Which biaxial strain in the (0001) plane puts the minimum direct gap of MgCd2S3 (P3m1) at 1.39 eV, within 0.01 eV? Calculations with PBEsol in ABINIT 10.8.3 settle it. Runs are only available at 0, +1.2, +2.4 and +3.6 %.

Starting at 0 %: 1.48 eV. The value from the first run, at the edge of the available settings, is too high. That leaves one direction only, and +1.2 % gives 1.47 eV. That moved the right way but too little. At +2.4 % I get 1.39 eV. This is within the tolerance, and the search is done.